We screen 8 films with (11-20) faces for an electron affinity of 4.41 eV, within 0.04 eV, calculating one candidate after another with PBE+D3(BJ) in CP2K 2026.2. Structural relaxation preceded these calculations and was done with PBE. The band gap of each candidate is known from earlier calculations:

| candidate | crystal structure | film | band gap (eV) |
|---|---|---|---|
| Al3Ga2SbAs4(11-20) | R3m | 4.1 Å | 1.7 |
| AlIn2As3(11-20) | P3m1 | 4.3 Å | 1.7 |
| AlGaPN(11-20) | R3m | 7.1 Å | 1.0 |
| SnC(11-20) | wurtzite | 5.4 Å, H-capped | 3.0 |
| GaInSb2(11-20) | R3m | 6.8 Å | 0.2 |
| Al3As2P(11-20) | P3m1 | 4.0 Å | 2.1 |
| AlSb(11-20) | wurtzite | 4.4 Å | 1.5 |
| GaInAs2(11-20) | P3m1 | 8.4 Å | 1.1 |

Earlier results for films with (11-20) faces show that those with a larger band gap mostly have a smaller electron affinity, which guides the choice.

First, GaInAs2(11-20) is calculated: 3.86 eV.

The result is too low. Next is GaInSb2(11-20), whose band gap is smaller (0.2 eV), giving 4.44 eV.

This is within tolerance of the target, 4.41 eV, so this crystal is the one sought. The search took two runs.